Finding the strain along [100] under uniaxial stress that gives KCoF3 (P4/mmm) a chosen volume per atom

For KCoF3 (P4/mmm), we want the strain along [100] under uniaxial stress that gives a volume per atom of 13.67 Å³ within 0.02 Å³. Calculations with SevenNet-l3i5 in SevenNet 0.13.0 settle this. Only the settings -3, -2, -1 and 0 % are available for runs.

Starting at -2 %, we get 13.57 Å³. The current result is too low. We know that stretching a crystal usually gives it more volume, so we move to 0 %, and the value there is 13.72 Å³. A straight line through the last two runs reaches the target at about -0.7 %. The nearest available setting is -1 %, which gives 13.64 Å³. Neither -1 % nor 0 % gives a result within the tolerance, although the target of 13.67 Å³ lies between them and no setting lies between the two. Of these, -1 % is closest, with 13.64 Å³. Drawing a straight line between the two results, the target would be reached at about -0.6 %.